# Searching among crystals that contain zinc for a target band gap

Among 13 crystals that contain zinc, the aim is to find one with a band gap of 0.8 eV, within 0.2 eV, calculating one candidate at a time with SCAN in VASP. The crystal structures had been relaxed beforehand with PBEsol.

Each candidate's mean atomic mass is known in advance, as the following table shows.

```
candidate	structure	mean atomic mass (u)
ZnIn2Se4	Aem2	87.3
ZnCdSe2	R3m	83.9
Zn3N2O8	P2_1/c	27.1
Zn2CdSnO4	Pm	53.2
ZnSnTe2	R-3m	109.8
MgZn5O6	P3m1	37.3
InGaZnO4	R3m	44.8
Mg4ZnO5	C2/m	24.3
LaZn2	P6/mmm	89.9
ZnSiO3	R-3	28.3
ScZn2Se3F	P-6m2	61.7
ZnCd2Hg2S5	Imm2	85.2
LaZnCo3Ni	P-6m2	73.3
```

Among crystals that contain zinc, a higher mean atomic mass has mostly gone with a smaller band gap in earlier results, and the choice of candidates follows this. The first candidate is ZnSnTe2, with a band gap of 0.0 eV. To bring the value up, the next candidate is LaZn2, whose mean atomic mass is lower at 89.9 u. The result is 0.0 eV. Since the value is too low, a crystal with a lower mean atomic mass is chosen next. This is ZnCdSe2, with 83.9 u, and it gives 1.1 eV. Drawing a straight line through the last two results places the target near a mean atomic mass of 85.5 u. The closest remaining candidate is ZnCd2Hg2S5, with 85.2 u, which yields 0.8 eV. This crystal is therefore the one that was sought.